Here we look for a crystal with a maximum zone-centre phonon frequency without LO shift of 162.1 cm⁻¹, within 9.0 cm⁻¹, among 10 crystals of space group P-4m2. One candidate at a time is calculated with rev-vdW-DF2 using CP2K. Since the volume per atom of each candidate was calculated earlier, we can list it right away:

| candidate | volume per atom (Å³) |
|---|---|
| Zn2TeSe | 26.43 |
| PbC3 | 12.19 |
| In2AsP | 27.93 |
| Zn2TeS | 24.57 |
| Cd2TeSe | 32.81 |
| AgInTe2 | 34.94 |
| SiGe3 | 23.00 |
| ZnCdSe2 | 26.45 |
| Al2SbP | 25.14 |
| CdZnS2 | 22.84 |

What do earlier results for crystals of space group P-4m2 tell us? Mostly, a larger volume per atom goes together with a lower maximum zone-centre phonon frequency without LO shift, and we will let this guide the choice.

First on the list is In2AsP, which gives a maximum zone-centre phonon frequency without LO shift of 283.3 cm⁻¹.

Because the result is too high, we choose Cd2TeSe, whose volume per atom of 32.81 Å³ is larger. Its result is 163.4 cm⁻¹.

This is the crystal we were looking for, so the search is finished.